The question is which of 11 crystals that contain silicon has an effective hole mass of 1.356 mₑ, within 0.070 mₑ. I calculated the effective hole mass with PBE in CP2K, one candidate at a time. Structural relaxation was done separately, with PBEsol, before any of these values were calculated.

These are the minimum direct gap values from earlier calculations, one per candidate:

\begin{tabular}{lrr}
\hline
candidate & structure & minimum direct gap (eV) \\
\hline
Si2PbN4 & P2\_1/m & 1.223 \\
Si4GePbN8 & Pm & 1.933 \\
Si9Sn & Imm2 & 0.430 \\
SnSiO4 & P-3m1 & 1.567 \\
HfSi4C5 & R3m & 1.303 \\
Si4Ge5Sn & Cm & 0.610 \\
TiSiGeSnO8 & Imm2 & 1.899 \\
HfSiGeSnO8 & Imm2 & 1.853 \\
SiGeO4 & Pmn2\_1 & 2.761 \\
Hf2SiGeO8 & Pmmm & 1.571 \\
TiSi4C5 & R3m & 1.461 \\
\hline
\end{tabular}

Looking at earlier results for crystals that contain silicon, those with a larger minimum direct gap tend to have a larger effective hole mass. I used that to pick candidates.

Starting with Si9Sn, the calculated effective hole mass is 0.270 mₑ. Since the result is below the target, I picked a crystal with a larger minimum direct gap, TiSi4C5 with 1.461 eV, and got 0.811 mₑ. Drawing a straight line through the previous two points, the target should be near a minimum direct gap of 2.500 eV. The nearest remaining candidate is SiGeO4, at 2.761 eV, which gives 1.328 mₑ. This crystal fits 1.356 mₑ, which means the search is over after three runs.